For LiTiWO5 (Amm2), the strain along [001] under uniaxial stress is sought at which the uniaxial stress equals 0.5 GPa, with a tolerance of 0.1 GPa. The values are obtained from calculations with CHGNet 0.3.0 in the chgnet package. Results can be obtained at -1.5, -0.75, +0.75 and +1.5 %, and at no other settings.

The starting point is -1.5 %, which gives -1.1 GPa.
It is known that more stretching needs more tensile stress. As the value at this stage is too low, the search proceeds to +0.75 %, which gives 0.5 GPa.
The target is thereby reached within the tolerance, and the search closes after two runs.